**SiC (R3m): finding the biaxial strain in the (0001) plane that gives a chosen strain normal to the plane**

This section determines the biaxial strain in the (0001) plane at which SiC (R3m) attains a strain normal to the plane of 0.34 %, with a tolerance of 0.03 %. All runs use PBE in VASP. Calculations can be run only at the settings -1.6, -0.8, +0.8 and +1.6 %.

Starting at +0.8 %, we obtain -0.15 %. The current value is too low. Since a crystal that is stretched in a plane usually gets thinner across it, the setting should move accordingly. The next run uses -1.6 %. Its value is 0.32 %. With this result the target is met within the tolerance. In total the search took two runs.